Matching a required bulk modulus within a set of crystals that contain strontium

Using the unnamed code at the r2SCAN level, I search 14 crystals that contain strontium for a bulk modulus of 179.59 GPa, with a tolerance of 5.00 GPa, calculating one candidate at a time.

For each candidate, earlier calculations provide the formation energy, which I list below.

| candidate | formation energy (eV/atom) |
|---|---|
| Sr2HfPbO6 (Fm-3m) | -2.7221 |
| Sr3SnO (Pm-3m) | -1.7018 |
| Sr2Ti2O5 (P4/mmm) | -3.1806 |
| Sr2MgBiO6 (Fm-3m) | -2.1403 |
| SrMnTeO6 (P312) | -2.0520 |
| BaSr2CaSb2O (I4mm) | -1.8056 |
| SrGeO3 (cubic perovskite) | -2.4391 |
| BaSrHfTiO6 (P4/nmm) | -3.5126 |
| SrCd4 (I4/mmm) | -0.2747 |
| BaSrTiSnO6 (F-43m) | -2.9423 |
| Sr2AgSbO6 (I4/m) | -1.9144 |
| SrAl2 (cubic Laves) | -0.2920 |
| SrMnF6 (Fm-3m) | -3.2936 |
| BaSrCu2Ge6 (Amm2) | -0.3527 |

Earlier results for crystals that contain strontium show that those with a higher formation energy mostly have a lower bulk modulus. I use this trend to guide the choice of the next candidate. The first candidate is SrCd4, for which I obtain 42.87 GPa. Since the value is too low, the next candidate should have a lower formation energy. I take BaSrTiSnO6 (-2.9423 eV/atom), which yields 173.09 GPa. A straight line through the last two results puts the target at a formation energy of about -3.0755 eV/atom. Of the remaining candidates, Sr2Ti2O5 (-3.1806 eV/atom) comes closest and gives 143.98 GPa. Against expectation, Sr2Ti2O5 moves the result away from the target. The formation energy clearly does not tell the whole story. With the result below the target, I move to BaSrHfTiO6, whose formation energy of -3.5126 eV/atom is lower. The calculation gives 176.15 GPa. This crystal is the one sought, as its value is close enough to 179.59 GPa to meet the tolerance.